## Mean nearest-neighbour distance screening across crystals that contain tin

Calculations with LAK in VASP 6.6.1, done one candidate at a time, were used to find which of 13 crystals that contain tin has a mean nearest-neighbour distance of 2.5150 Å, within 0.0500 Å.

Known beforehand for each candidate is its mean atomic mass:

```
candidate                   mean atomic mass (u)
SnSiO4 (P-3m1)                              35.1
HfSnS4 (Imma)                               70.9
BaSn2PbO6 (Pmm2)                            67.8
TiSnPb2O6 (Imm2)                            67.7
SiGeSn (Imm2)                               73.1
GeSn (I-4m2)                                95.7
MgSnN2 (P3m1)                               42.8
SiGeSn2O8 (Imm2)                            38.8
ZrTiSnPb3O9 (Cm)                            68.2
BaSnB2O6 (R-3)                              37.4
HfSnO4 (P-42_1m)                            60.2
CsSnBr3 (cubic perovskite)                  98.3
CuSn (NiAs type)                            91.1
```

For crystals that contain tin, previous results show a trend: higher mean atomic mass, mostly larger mean nearest-neighbour distance. The choice of candidates follows it.

First candidate: CuSn, with a mean nearest-neighbour distance of 2.6567 Å.

Above target, so the next candidate has a lower mean atomic mass: SiGeSn at 73.1 u. It gives 2.5381 Å.

That is close enough to 2.5150 Å to be within the tolerance, so this crystal is the one sought.